For H5C9SClO (P-1), the pressure was sought at which the lattice parameter c equalled 10.7569 Å to within 0.0200 Å. The runs used PET-OMAD-S+D3(BJ) in UPET 0.3.1. The workflow allowed runs at 0, 1.5, 3 and 4.5 GPa and at no other settings.

A first calculation was made at 0 GPa. The result was 11.0831 Å. The current value was too high, and pressure usually shortens the lattice parameters. Accordingly, 1.5 GPa was chosen as the next setting. Its run gave 10.9449 Å.

Following a straight line through the last two points, the target was expected at about 3.5 GPa. The next run, at 3 GPa, gave 10.8506 Å. The last two runs, joined by a straight line, pointed to about 4.5 GPa. At 4.5 GPa, the closest available setting, the result was 10.7679 Å. The result lay close enough to the target of 10.7569 Å, so the search stopped here.

The runs are tabulated below in the order in which they were performed.

\begin{tabular}{lr}
\hline
pressure (GPa) & c (Å) \\
\hline
0 & 11.0831 \\
1.5 & 10.9449 \\
3 & 10.8506 \\
4.5 & 10.7679 \\
\hline
\end{tabular}